We look for the pressure at which InTlPN (R3m) has a mean nearest-neighbour distance of 2.2785 Å, within 0.0020 Å, and run LDA calculations in SIESTA 5.4.2 to find it. Runs exist only at the following settings: 0, 1.5, 3 and 6 GPa.

At 1.5 GPa, the first calculation yields 2.3088 Å.

So far the result is too high. Because pressure usually brings the atoms closer together, the next run uses 3 GPa and obtains 2.2980 Å.

Drawing a straight line through the last two results, we expect the target at about 5.7 GPa. The run at 6 GPa, the nearest option, yields 2.2787 Å.

The target, 2.2785 Å, is reached within the tolerance, and the search stops.